The aim is to find, among 9 crystals of the NiAs type, one with a Fermi velocity of 2.42 ×10⁵ m/s, within 0.20 ×10⁵ m/s. Candidates are calculated one by one with WC in GPAW 26.7.0. All geometries come from an earlier relaxation with PBEsol. For every candidate the mean atomic mass is known in advance:

```
candidate,mean atomic mass (u)
TaN,97.48
CoSe,68.95
ZrN,52.62
ZrAs,83.07
MnS,43.50
VP,40.96
AlSb,74.37
WN,98.92
CrSe,65.48
```

Among crystals of the NiAs type, a higher mean atomic mass has mostly gone with a higher Fermi velocity in earlier results. The choice follows this trend. The search starts with CoSe, which gives 3.23 ×10⁵ m/s. Above the target. CrSe has a lower mean atomic mass, 65.48 u, and gives 3.36 ×10⁵ m/s. The result for CrSe moved away from the target, against the rule of thumb. So the mean atomic mass is not all that counts. The search continues. Since the value is too high, ZrN is tried next for its lower mean atomic mass of 52.62 u. It gives 5.64 ×10⁵ m/s. Contrary to the guide, ZrN moves the result away from the target. Other factors besides the mean atomic mass matter here. The search continues. Since the value is too high, VP is tried next for its lower mean atomic mass of 40.96 u. It gives 2.45 ×10⁵ m/s. The result lies within the tolerance, so this is the crystal being sought.